We seek, among 9 films with (11-20) faces, a crystal whose electron affinity is 3.91 eV to within 0.04 eV. Each candidate is calculated in turn using RPBE in VASP 6.6.1. Structural relaxation was carried out separately, with PBE, prior to these calculations.

From earlier calculations, the candidates have the following band gap:

```
candidate         crystal structure                    film  band gap (eV)
Ga2InAs2P(11-20)               P3m1                  10.3 Å          1.021
Pb2TeSe(11-20)                 R-3m                   9.0 Å          1.108
SiGe2C(11-20)                  P3m1                   7.2 Å          0.237
GaAlSb2(11-20)                  R3m                   8.8 Å          0.768
GeTe(11-20)                     R3m                  12.7 Å          0.683
ScInN2(11-20)                     –  7 Å, Sc at the surface          1.347
YScIn2N4(11-20)                   –   7 Å, Y at the surface          1.187
SiGe5(11-20)                   P3m1         4.0 Å, H-capped          1.953
GaInSbAs(11-20)                 R3m                   8.8 Å          0.763
```

In earlier results for films with (11-20) faces, crystals with a larger band gap mostly have a smaller electron affinity. This rule, which applies to films with (11-20) faces, directs the search.

We begin with SiGe2C(11-20) and obtain 4.40 eV. This result is too high. A crystal with a larger band gap is tried next. That is GeTe(11-20), with a band gap of 0.683 eV. It gives 3.97 eV. From the last two results, a linear estimate gives a band gap of roughly 0.745 eV. Among the candidates left, GaInSbAs(11-20) is nearest with 0.763 eV. The result is 3.89 eV. This is the required crystal. The search took three runs.